Objective: one of 13 crystals that contain zinc with a mean nearest-neighbour distance of 2.3763 Å, to within 0.0200 Å. Method: PBEsol+U in VASP, one candidate per run. Known values of mean atomic mass for all candidates are as follows.

| candidate | mean atomic mass (u) |
|---|---|
| ScZnAlO4 (R3m) | 28.76 |
| ZnCdSeS (P3m1) | 72.21 |
| Ba3ZnP2O (P4/mmm) | 79.33 |
| ZnCd2Br4F2 (I4/mmm) | 71.98 |
| MgZnTeSe (Pmm2) | 74.06 |
| ScZnGaO4 (R3m) | 34.87 |
| Mg2ZnHgTe3S (Cm) | 91.18 |
| ZnSiO3 (Imm2) | 28.29 |
| LuZn3As2P (P-6m2) | 78.85 |
| ZnCd3Se2S2 (P3m1) | 78.08 |
| ZnAl2Ga2CdO8 (Imm2) | 35.66 |
| TiZnSb2S6 (R3) | 54.91 |
| ZnAlSbSe (R3m) | 73.27 |

Earlier results for crystals that contain zinc show that a higher mean atomic mass mostly accompanies a larger mean nearest-neighbour distance. This trend guides the choice of candidates.

The search starts with ScZnGaO4: 1.9528 Å.

The result is too low. Next is a crystal with a higher mean atomic mass: ZnCd2Br4F2, with 71.98 u. It gives 2.3123 Å.

A straight line through the last two results places the target at a mean atomic mass of about 78.59 u. The closest remaining candidate is LuZn3As2P (78.85 u), which gives 2.3626 Å.

LuZn3As2P meets the target with 2.3626 Å (target 2.3763 Å), after three runs.